The question is which of 12 crystals of space group I-4 reaches a band gap of 0.5 eV, to within 0.1 eV. Each candidate is calculated in turn using HSE06 in VASP 6.6.1. All structures used here had first been relaxed with r2SCAN. The following table gives the known mean atomic mass of each candidate.

```
candidate,mean atomic mass (u)
Al4GaAs5,55.23
Cu2HgGeS4,66.07
MgAlGaSe4,62.41
In2CuAuTe4,125.07
Li2CuPS4,29.58
MgHgPb2As4,117.37
AlAgSiTe4,96.19
AlIn2AsN4,48.45
Hg5Te4Se,159.23
CuAgHgSnSe4,100.83
ZnIn2Se4,87.27
InTlTeS4,82.15
```

The choice was guided by earlier results for crystals of space group I-4, among which those with a higher mean atomic mass mostly have a smaller band gap.

We start with MgAlGaSe4, which gives a band gap of 3.3 eV. This is too high, so a crystal with a higher mean atomic mass is next: Hg5Te4Se, whose mean atomic mass is 159.23 u. It gives 0.0 eV. The value lies below the target. The next candidate, In2CuAuTe4, has a lower mean atomic mass of 125.07 u and gives 0.5 eV. This crystal meets the target within the tolerance, which ended the search after three runs.